# Screening crystals with the half-Heusler structure that contain germanium for a target density

Aim: find which of 11 crystals with the half-Heusler structure that contain germanium has a density of 5.181 g/cm³, within 0.200 g/cm³. The density is calculated with PET-OMat-S in UPET, one candidate at a time. Each candidate's mean atomic mass is already available:

```
candidate	mean atomic mass (u)
TiPtGe	105.19
HfNiGe	103.27
ZrNiGe	74.18
NiSiGe	53.14
ZrPtGe	119.64
TiNiGe	59.73
PdRuGe	93.37
MgCdGe	69.78
TaIrGe	148.60
CaMgGe	45.67
ScAuGe	104.85
```

Earlier data on crystals with the half-Heusler structure that contain germanium: mean atomic mass and density mostly rise together. So a higher mean atomic mass points to a higher density. This guides the selection.

ScAuGe is calculated first. The density is 8.394 g/cm³. Too high. So the next candidate has a lower mean atomic mass. This is MgCdGe, at 69.78 u. Result: 5.091 g/cm³. The result is within the tolerance. This crystal is the answer. The search took two runs.